Formation energy of crystals of space group C222: locating a target value

Task: find, among 12 crystals of space group C222, a crystal whose formation energy is -2.9155 eV/atom (tolerance 0.0500 eV/atom). Method: PBEsol, program: unnamed code, one candidate per run.

For each candidate, the volume per atom is already available from previous calculations:

```
candidate    volume per atom (Å³)
CoAuSn8                      23.2
Hf2TiGeO8                    12.4
CuAuSn8                      24.1
InSn                         26.7
AlIn3B2Sb6                   27.3
Zn3CdAs8                     21.7
K4AuPd3Pb4                   25.6
ZrTi3Si4Ge4                  15.2
TiMo2Si6                     13.4
CuAgSn8                      24.1
TiPb2O6                      23.7
Cd4AuPd3Pb4                  21.6
```

In earlier results for crystals of space group C222, the volume per atom and the formation energy mostly rise together: a larger volume per atom, a higher formation energy. This trend guides the search among the candidates.

The first candidate is ZrTi3Si4Ge4. Its formation energy comes out at -0.5804 eV/atom. Too high, so a smaller volume per atom is chosen: Hf2TiGeO8, at 12.4 Å³. Result: -2.9218 eV/atom. This is the crystal that was looked for. The search took two runs.